Here the question is which of 10 crystals of space group P4/mmm gives a formation energy of −3.44 eV/atom. A deviation of 0.10 eV/atom is allowed. The formation energy is calculated candidate by candidate, using MACE-MPA-0 in MACE 0.3.16.

We start from known values. Earlier calculations give the mean nearest-neighbour distance of all candidates, listed here.

```
candidate,mean nearest-neighbour distance (Å)
MnFe2Co2Ni,2.47
FeCoPt2,2.68
YbLaTi2O6,2.10
Al4CoPtRh2,2.56
CaEuTi2O6,2.12
CsZn4P3,2.61
Fe4Co3Pd,2.48
LuAlBi2O6,2.10
NaLaPb2O6,2.29
Ca2Cd2SO3,2.34
```

Among crystals of space group P4/mmm, a larger mean nearest-neighbour distance mostly goes with a higher formation energy. Earlier results show this. We use it to pick the next candidate.

The first calculation is for Al4CoPtRh2. It gives a formation energy of −0.92 eV/atom. The value is too high. The next crystal, YbLaTi2O6, has a smaller mean nearest-neighbour distance: 2.10 Å. It gives −3.40 eV/atom. This crystal meets the target of −3.44 eV/atom. The search is complete.